I ask at which pressure the volume per atom of GeSnO3 (Amm2) reaches 13.472 Å³, within 0.040 Å³, and answer it with AM05 calculations in SIESTA. The available settings are limited to 0, 2.5, 5 and 7.5 GPa. No other settings can be run.

A first calculation at 0 GPa yields 13.783 Å³. The value so far is too high. Since pressure lowers the volume per atom, I move to 5 GPa, which gives 13.198 Å³. Drawing a straight line through the two latest results, I expect the target at roughly 2.7 GPa. The nearest setting I can use is 2.5 GPa. It gives 13.476 Å³. This meets the target of 13.472 Å³ within the tolerance, so no further run is needed.